## Selecting among crystals of three elements by minimum direct gap

The runs below search 12 crystals of three elements for one with a minimum direct gap of 4.7 eV, within 0.2 eV. Candidates are taken in turn, and each is calculated with LDA in VASP. Earlier calculations supply the mean nearest-neighbour distance of the candidates, and the table below gathers these values.

| candidate | structure | mean nearest-neighbour distance (Å) |
|---|---|---|
| MgZnSe2 | P-4m2 | 2.4574 |
| CaMg2N2 | P-3m1 | 2.1860 |
| ScAlN2 | P-6m2 | 2.0180 |
| Ga3AsP2 | Imm2 | 2.3487 |
| SiTeO4 | Cmmm | 1.8534 |
| La2Si3O9 | P6_3/m | 1.7230 |
| YAl5N6 | P4/mmm | 1.9634 |
| K5SeCl3 | P-62m | 2.9776 |
| Si3GeO8 | P3m1 | 1.6095 |
| NaZnAs | P4/nmm | 2.6843 |
| RbScO2 | R-3m | 2.2947 |
| WAs2O7 | P2_1/c | 1.7411 |

Earlier results for crystals of three elements show that those with a larger mean nearest-neighbour distance mostly have a smaller minimum direct gap, and this guided the choice of candidates. The first candidate is MgZnSe2, which gives 1.8 eV. Since the value lies below the target, the search moves to a smaller mean nearest-neighbour distance and takes La2Si3O9 (1.7230 Å), which yields 4.6 eV. This crystal is the one that was looked for, and the search stopped here.